# The minimum direct gap as a selection criterion for crystals that contain gallium

The task is to find, among 15 crystals that contain gallium, one with a minimum direct gap of 0.9 eV ± 0.1 eV. Candidates are calculated one after another with LDA in SIESTA 5.4.2. Before the search starts, the volume per atom of the candidates is already available from earlier calculations. The values are collected here.

```
candidate,volume per atom (Å³)
Ga4SbAsP2 (Cm),22.4
Ga4TeSe2S (R3m),24.4
Ga5As3P2 (Cm),21.4
GaIn5P6 (P3m1),24.1
AlGaS3 (Cm),18.5
GaInSeS (Cm),22.4
Ga2HgSe4 (I-4),24.8
Li2GaBiO4 (P-3m1),13.5
Ga2In3AsP4 (R3m),23.5
GaInTe5 (I-4),31.0
ScGaInN3 (P3m1),10.9
Y2GaInN4 (P2/m),12.5
Ga3In3Se4S2 (Cm),24.8
YGa2InO6 (R3),11.0
Ga2In2AsP3 (R3m),23.1
```

The choice of candidates is guided by a trend seen in earlier results for crystals that contain gallium: where the volume per atom is larger, the minimum direct gap is mostly smaller.

GaInSeS is calculated first, and its minimum direct gap is 1.3 eV. The value is too high. We move to a larger volume per atom and take Ga2HgSe4 (24.8 Å³), which gives 0.9 eV. That is within the tolerance, so this is the crystal the search was meant to find.